### Target band gap among crystals of four elements

Using RPBE in SIESTA, I calculate the band gap of 12 crystals of four elements one at a time until one gives 0.91 eV within 0.10 eV. The crystal structures had been relaxed with PBEsol before these calculations.

Below, the candidates are listed with their known mean atomic mass.

```
candidate             mean atomic mass (u)
Ba3CaRu2O9 (P-3m1)                   53.21
RuSnPb2O6 (I4/m)                     73.02
Zn4TeSe2S (C2/m)                     72.39
Y2V2AlSb (Amm2)                      71.41
Sr2NiMoO6 (Fm-3m)                    42.59
ScZn2InO5 (P6_3/mmc)                 41.17
AlGa2InO6 (R3)                       37.72
AlGaIn4N6 (P3m1)                     53.34
AlGa2SbAs2 (Imm2)                    73.01
Sc2ZnSnO6 (P-6m2)                    37.00
Si4GeSnO12 (C2)                      27.54
Ba2CuWO6 (I4/mmm)                    61.80
```

For crystals of four elements, a higher mean atomic mass has mostly gone with a smaller band gap in earlier results, and this guided my choice.

I start with Y2V2AlSb, whose band gap comes out at 0.00 eV.

That is too low, so I take a crystal with a lower mean atomic mass next: Ba2CuWO6, with 61.80 u. It gives 0.00 eV.

Too low, so next comes Ba3CaRu2O9 with a lower mean atomic mass of 53.21 u, giving 0.00 eV.

The last result falls short, so I turn to Sr2NiMoO6, whose mean atomic mass of 42.59 u is lower. This gives 0.91 eV.

This is the crystal I was looking for.